Among 11 crystals of three elements, we seek one whose band gap is 4.08 eV, within 0.20 eV. Calculations with HSE06@PBE in GPAW 26.7.0 check the candidates one at a time. The structures themselves were not relaxed here. That was done before, with r2SCAN.

One property is known from the start: the mean atomic mass. The table lists it for every candidate.

```
candidate	structure	mean atomic mass (u)
Ga2HgTe4	I-42m	121.5
RbLiSe	P4/nmm	57.1
ZnAl2O4	spinel	26.2
K5NaTe3	P-62m	66.8
Al6AsN5	Cm	25.6
Cs2SnCl6	Fm-3m	66.4
Sn4Se3S5	R3m	72.7
Ba2Ta2O7	Imma	68.1
ZnCO3	R-3c	25.1
SnSiO4	R-3m	35.1
CaCO3	Ama2	20.0
```

Earlier results give a useful hint, at least for crystals of three elements. The mean atomic masses and band gaps mostly move in opposite directions. So a candidate with a higher mean atomic mass likely has a smaller band gap. For Ga2HgTe4, the first candidate, the band gap is 1.01 eV. To bring the value up, we need a lower mean atomic mass. Sn4Se3S5 has 72.7 u and gives 1.35 eV. That falls short. Next is SnSiO4, whose mean atomic mass is lower at 35.1 u. The calculation yields 4.73 eV. That is too high. So the next crystal should have a higher mean atomic mass. We pick Cs2SnCl6, with 66.4 u. It gives 4.04 eV. This crystal is the one that was sought, and the search stops.